### Adjustment of thickness of a film with (100) faces for a prescribed net spin moment per atom of Co2C (Pnnm)

At which thickness of a film with (100) faces does the net spin moment per atom of Co2C (Pnnm) reach 0.38 μB, within 0.01 μB? This is determined by calculations with LDA in VASP. The crystal structures had been relaxed with PBEsol before these calculations. No settings other than 4.3, 6.5, 8.6 and 10.8 Å were considered in the calculations.

The first run, at 6.5 Å, gives 0.25 μB.

The result lies below the target. To find the direction, a second run is performed at 8.6 Å, which yields 0.23 μB.

Since the last step was in the wrong direction, the next run is made at 4.3 Å, on the opposite side. It yields 0.39 μB.

This value lies within the tolerance, so the search was concluded after three runs.

The following table lists every run described above, in the order of execution.

| thickness (Å) | net moment per atom (μB) |
|---|---|
| 6.5 | 0.25 |
| 8.6 | 0.23 |
| 4.3 | 0.39 |